**Search over the biaxial strain in the (0001) plane for a target density in SiC (R3m)**

At which biaxial strain in the (0001) plane does SiC (R3m) attain a density of 3.205 g/cm³ (tolerance 0.006 g/cm³)? This is addressed with PET-OMat-S calculations performed in UPET. Calculations are available only at the following settings: -1, -0.5, 0, +0.5 and +1 %.

At -1 %, the initial calculation yields 3.231 g/cm³.

The current value is too high. Since stretching a crystal usually lowers its density, the next run uses 0 % and gives 3.173 g/cm³.

A straight line through the last two runs reaches the target at about -0.55 %. The nearest available setting, -0.5 %, gives 3.202 g/cm³.

As this is within tolerance of the target value, no further runs are needed.